Here the goal is a bulk modulus of 106.62 GPa, to within 2.00 GPa, among 8 crystals of three elements. I did the calculations one by one with PBE+D3(BJ) in the unnamed plane-wave code. Here is the volume per atom for each candidate, taken from earlier calculations:

```
candidate,structure,volume per atom (Å³)
CdHgCl4,C2/m,25.6
GeSnS4,I4_1/a,23.8
ScTaCl8,P2,26.6
Hf2Se3S,P3m1,23.6
WTeS,P-6m2,20.5
BiSbS3,C2/m,24.6
TiTeSe,P3m1,23.0
WMoO4,P-3m1,11.5
```

I chose the next candidate using a trend from earlier results: for crystals of three elements, a larger volume per atom mostly means a lower bulk modulus. I began with Hf2Se3S. Its bulk modulus comes out at 36.81 GPa. The value is too low, so WMoO4 is tried next for its smaller volume per atom of 11.5 Å³. It gives 106.13 GPa. So this crystal is the answer, after two runs.